## Adjusting biaxial strain in the (001) plane to obtain a given band gap for Ba2HfTiO6 (P4/mmm)

This section determines the biaxial strain in the (001) plane at which Ba2HfTiO6 (P4/mmm) attains a band gap of 2.187 eV, within 0.010 eV, using PBE calculations carried out in SIESTA. Calculations are available at -0.75, 0, +0.75 and +1.5 % and at no other settings.

A first calculation is made at 0 % and returns 2.250 eV.

This is too high. Since a single run does not show in which direction to move, a second run is made at +1.5 %. It gives 2.166 eV.

Bracketed by the runs at 0 % and +1.5 %, the target is to be sought between these settings. A run at +0.75 % gives 2.220 eV.

No available setting meets the target of 2.187 eV within the tolerance. It lies between the results for +0.75 % and +1.5 %, which are neighbours, and the nearer one is +1.5 %, giving 2.166 eV. Joining the two results by a straight line gives about +1.21 %.